Task: find the biaxial strain in its plane at which the mean nearest-neighbour distance of Hf2VSe6 (single layer) reaches 2.6089 Å within 0.0020 Å, using MACE-MPA-0 calculations in MACE. The calculations can be run at -2.4, -1.2, 0, +1.2 and +2.4 % and at no other setting.

The run at 0 % comes out at 2.6035 Å. Value too low. Since stretching a crystal usually moves its atoms apart, next: +2.4 %, giving 2.6218 Å. Drawing a straight line through the last two results gives roughly +0.7 %. The closest setting, +1.2 %, yields 2.6124 Å. Between neighbouring settings 0 % and +1.2 % the result passes 2.6089 Å without coming within the tolerance. Best: +1.2 %, 2.6124 Å. Interpolated estimate: about +0.7 %.

Each run described so far appears below, first to last.

```
strain (%)  mean nearest-neighbour distance (Å)
0                                        2.6035
2.4                                      2.6218
1.2                                      2.6124
```